Tuning the in-plane stress of WMo (Cmmm) through the biaxial strain in the (010) plane

To find the biaxial strain in the (010) plane at which WMo (Cmmm) attains an in-plane stress of 6.638 GPa, within 0.800 GPa, we performed a series of EAM calculations with LAMMPS 22 Jul 2025. Since runs are possible only at -1.5, -0.75, +0.75 and +1.5 %, the answer is restricted to these values.

The first calculation, at -1.5 %, gives -8.249 GPa.

It is known that more stretching needs more tensile stress. As the current result was too low, this pointed to -0.75 % as the next setting, and the run there gave -4.003 GPa.

The last step moved the value in the right direction but not far enough, so we continued to +0.75 %, which gives 3.712 GPa.

A straight line through the last two results reaches the target at about +1.32 %. The nearest available setting is +1.5 %, which gives 7.119 GPa.

This value lies within the tolerance, so the search was complete after four runs.